We have 8 crystals of space group Cmc2_1 and want one whose minimum direct gap is 1.675 eV, give or take 0.200 eV. The minimum direct gap is calculated with GPAW at the HSE06@PBE level, one crystal at a time. Note for beginners: the structures were not relaxed with the same method. That step was done beforehand with rev-vdW-DF2. The following table gives the mean atomic mass of each candidate. These values are already known.

<table>
<tr><th>candidate</th><th>mean atomic mass (u)</th></tr>
<tr><td>GeO</td><td>44.31</td></tr>
<tr><td>HBr</td><td>40.46</td></tr>
<tr><td>HI</td><td>63.95</td></tr>
<tr><td>Sn2SbS2I3</td><td>100.50</td></tr>
<tr><td>HF</td><td>10.00</td></tr>
<tr><td>GeSnSe2</td><td>87.32</td></tr>
<tr><td>AsN</td><td>44.46</td></tr>
<tr><td>HCl</td><td>18.23</td></tr>
</table>

A helpful pattern from earlier results on crystals of space group Cmc2_1 is that a higher mean atomic mass usually comes with a smaller minimum direct gap. We follow it when choosing.

1. Our first calculation is for HBr, and it gives 5.859 eV.
2. We are above the target, so we go to GeSnSe2, whose mean atomic mass is higher at 87.32 u. This gives 0.377 eV.
3. That is too low, so we pick a crystal with a lower mean atomic mass: HI, whose mean atomic mass is 63.95 u. It gives 4.783 eV.

Let us take stock after three runs. The results and the rule we followed both point to mean atomic mass between 63.95 u and 87.32 u for the crystal we are looking for. Unfortunately, no untried candidate lies in that window, and so we stop. For the record, GeSnSe2 came closest, with 0.377 eV.